A crystal with the target effective electron mass among crystals that contain oxygen

The aim of this search is an effective electron mass of 0.81 mₑ within 0.02 mₑ among 9 crystals that contain oxygen. The effective electron mass of each candidate was calculated individually with revPBE in ABINIT. The crystal structures had been relaxed with PBE before these calculations. Earlier calculations provide the band gap for each candidate, as listed in the following table.

| candidate | band gap (eV) |
|---|---|
| BaSrHfSnO6 (F-43m) | 3.81 |
| MgZn2O3 (Cm) | 1.49 |
| NbInPb2O6 (Amm2) | 2.74 |
| BaSrHfTiO6 (F-43m) | 2.52 |
| HfSnO4 (P-4m2) | 1.87 |
| LiIO4 (I4_1/a) | 2.22 |
| HfSi2GeO8 (I-4m2) | 1.34 |
| MgZn3O4 (Pmm2) | 1.38 |
| HfGeO4 (P-4m2) | 1.10 |

Among crystals that contain oxygen, a larger band gap has mostly gone with a larger effective electron mass in earlier results, and I chose candidates accordingly.

Starting with BaSrHfTiO6, I obtain 0.69 mₑ.

Because this is too low, I picked NbInPb2O6 next, with a larger band gap (2.74 eV). The calculation yields 0.81 mₑ.

With this result, the crystal meets the target value 0.81 mₑ, and no further candidates were needed.